Target: longitudinal speed of sound of 4.415 km/s, tolerance 0.080 km/s. Candidates: 15 crystals that contain sulfur. Method: PBEsol. Program: VASP 6.6.1. Calculations are made one candidate at a time. Table: volume per atom of each candidate, taken from earlier calculations.

```json
[
  {"candidate": "Sc2CuAgS4", "structure": "I-42m", "volume per atom (Å³)": 21.63},
  {"candidate": "LiInS2", "structure": "R-3m", "volume per atom (Å³)": 18.31},
  {"candidate": "Mg4Te3S", "structure": "Cm", "volume per atom (Å³)": 30.27},
  {"candidate": "MgCdHgS3", "structure": "P3m1", "volume per atom (Å³)": 24.25},
  {"candidate": "Cs2KLa3S6", "structure": "C2/m", "volume per atom (Å³)": 30.66},
  {"candidate": "Mg2Cd3TeS4", "structure": "I-4m2", "volume per atom (Å³)": 25.47},
  {"candidate": "Zn2BeSeS2", "structure": "Imm2", "volume per atom (Å³)": 18.37},
  {"candidate": "Ba2TeS5", "structure": "Cmm2", "volume per atom (Å³)": 24.68},
  {"candidate": "Cd2HgSeS2", "structure": "Imm2", "volume per atom (Å³)": 26.14},
  {"candidate": "Zn3HgSe2S2", "structure": "Pmm2", "volume per atom (Å³)": 22.25},
  {"candidate": "In2CuAsS2", "structure": "I-4m2", "volume per atom (Å³)": 23.14},
  {"candidate": "Cs2RbKS6", "structure": "Cm", "volume per atom (Å³)": 30.27},
  {"candidate": "Cd4TeSe2S", "structure": "Pm", "volume per atom (Å³)": 28.71},
  {"candidate": "Zn3CdHgS5", "structure": "R3m", "volume per atom (Å³)": 21.47},
  {"candidate": "Al3CuP2S2", "structure": "P-4m2", "volume per atom (Å³)": 19.25}
]
```

In earlier results for crystals that contain sulfur, crystals with a larger volume per atom mostly had a lower longitudinal speed of sound, and this is used to direct the search.

Candidate 1: Cd2HgSeS2. Calculated longitudinal speed of sound: 3.639 km/s.

The value is too low. Zn3HgSe2S2, with its smaller volume per atom of 22.25 Å³, is calculated next and yields 4.187 km/s.

Linear estimate: target at volume per atom ≈ 20.63 Å³. Nearest remaining candidate: Zn3CdHgS5, volume per atom 21.47 Å³. Result: 4.392 km/s.

This is the crystal that was looked for. No further candidates are examined.